The task is to determine the pressure that brings the volume per atom of TiTaSi4 (F222) to 14.103 Å³ within 0.060 Å³. All runs use PBE in VASP. Calculations can be carried out for 0, 4, 8, 12 and 16 GPa only, and at no other setting.

The first run, at 0 GPa, gives 14.421 Å³.

Pressure lowers the volume per atom. With the value too high, this points to 8 GPa as the next setting. Result: 13.782 Å³.

By a linear estimate, the target lies at about 4.0 GPa. Running at the nearest available setting, 4 GPa, gives 14.082 Å³.

The result meets the target of 14.103 Å³ within tolerance. The search ends after three runs.